The aim was to find the pressure at which the lattice parameter a of CaZrPd4Bi2 (R-3m) reached 4.724 Å, within 0.004 Å. Calculations with PBEsol in VASP were used to answer this. Only the settings 0, 2, 4 and 8 GPa were available for the runs.

A first calculation was made at 2 GPa. The result was 4.745 Å.
The current value was too high, and pressure usually shortens the lattice parameters. Accordingly, 8 GPa was chosen as the next setting. Its run gave 4.682 Å.
From the last two runs, a linear estimate placed the target near 4.0 GPa. The nearest available setting, 4 GPa, gave 4.723 Å.
This met the tolerance, and no further runs were needed. In total, three runs were made.